Among 13 crystals that contain nitrogen, we look for one with a Debye temperature of 624.0 K within 20.0 K. PET-OMat-S+D3(BJ) calculations in UPET 0.3.1 handle one candidate after the other.

The following table lists the volume per atom for each candidate, taken from earlier calculations.

```
candidate   structure  volume per atom (Å³)
Al2Ga2InN5         Cm                 11.79
Al2GaIn2N5         Cm                 12.53
YScN2             R3m                 16.12
Sc5GaN6         P-6m2                 12.96
In2B3PN4         Imm2                 10.37
SiGe5N8           I-4                 11.11
ScAl2Ga2N5         P1                  9.40
Zr3Ge3N8         Imm2                 12.19
In5As3N2           C2                 22.44
YScIn2N4         Pmm2                 12.76
Sc5AlGaN7          Cm                 10.60
In6As5N          P31m                 25.92
ScAl2Ga2N5        P-1                  9.38
```

This trend holds for crystals that contain nitrogen in earlier results: as the volume per atom gets larger, the Debye temperature mostly gets lower. It guides which candidate comes next. We start with Al2GaIn2N5, whose Debye temperature comes out as 564.8 K. Since the value is too low, we move to a smaller volume per atom and calculate SiGe5N8 (11.11 Å³), which yields 664.2 K. The last two results, joined by a straight line, point to a volume per atom of about 11.68 Å³. Of the candidates left, Al2Ga2InN5 lies closest with 11.79 Å³. It gives 623.8 K. With 623.8 K, Al2Ga2InN5 meets the target of 624.0 K. The search takes three runs.